Which of 9 crystals of space group I4mm that contain nitrogen has a formation energy of -1.139 eV/atom, within 0.060 eV/atom? We calculate the formation energy for one candidate at a time with PBE in GPAW.

Each candidate's mean nearest-neighbour distance has been calculated before, and the values are gathered here.

```
candidate,mean nearest-neighbour distance (Å)
TiNb2CN2,2.1525
YScInN3,2.2719
WMoN2,2.0825
CrWN2,2.0243
Hf2TiC2N,2.2312
ZrHf2C2N,2.3021
Hf2NbC2N,2.2636
Hf3TiCN3,2.2238
ZrHf3CN3,2.2755
```

Earlier results for crystals of space group I4mm that contain nitrogen show that those with a larger mean nearest-neighbour distance mostly have a lower formation energy, which helps guide the choice here.

First up is CrWN2, which gives -0.023 eV/atom. Since the result is above the target, the next candidate should have a larger mean nearest-neighbour distance. We pick Hf3TiCN3 (2.2238 Å), which gives -1.528 eV/atom. A linear estimate from the last two results points to a mean nearest-neighbour distance near 2.1722 Å. The nearest remaining candidate is TiNb2CN2, at 2.1525 Å, which yields -1.099 eV/atom. This crystal fits the target of -1.139 eV/atom, which ends the search.